# Target density of states near the Fermi level: a search among crystals that contain lead

We are looking among 11 crystals that contain lead for one with a density of states near the Fermi level of 0.542 states/eV per atom, give or take 0.010 states/eV per atom. Candidates are calculated one by one with LAK in VASP. All structures used here come from an earlier relaxation with PBE. Here is the known mean atomic mass for every candidate.

| candidate | structure | mean atomic mass (u) |
|---|---|---|
| GePb2C | R3m | 124.8 |
| BaRu2PbO6 | Imm2 | 64.3 |
| GaPb3 | Fm-3m | 172.8 |
| TlPb3 | Fm-3m | 206.5 |
| TaSnPb2O6 | P4/mmm | 81.0 |
| VSnPbC | Pmm2 | 97.2 |
| La2AgAu4Pb | R-3m | 172.6 |
| Na2GePbS4 | C2/m | 56.8 |
| SnPb3 | Fm-3m | 185.1 |
| InPb3 | Fm-3m | 184.1 |
| SiSnPbC | P3m1 | 91.5 |

The choice is guided by earlier results for crystals that contain lead, where a higher mean atomic mass usually came with a higher density of states near the Fermi level.

For the first candidate, BaRu2PbO6, the density of states near the Fermi level is 0.287 states/eV per atom.

We fell short, so the next pick has a higher mean atomic mass. That is GePb2C, with 124.8 u, giving 0.240 states/eV per atom.

GePb2C moved us further from the target, contrary to the rule of thumb. So mean atomic mass alone does not decide it, and we continue. We fell short, so the next pick has a higher mean atomic mass. That is TlPb3, with 206.5 u, giving 0.577 states/eV per atom.

A straight line through the last two results puts the target at a mean atomic mass of about 198.0 u. Of the crystals left, SnPb3 comes nearest, at 185.1 u, and it gives 0.544 states/eV per atom.

The search is done, since this crystal is the match. Total: four runs.